The question here is at which biaxial strain in the (110) plane the mean nearest-neighbour distance of Si (diamond) reaches 2.34 Å, within 0.01 Å. We answer it with SCC-DFTB calculations in DFTB+ 25.1. Calculations are possible at -3, -1.5, 0, +1.5 and +3 %, and at no other settings.

Our first setting is 0 %, which gives 2.36 Å. The current result is too high. It is known that stretching a crystal usually moves its atoms apart, so the search continues with -1.5 %. This gives 2.34 Å. That is close enough to 2.34 Å, and the search ends after two runs.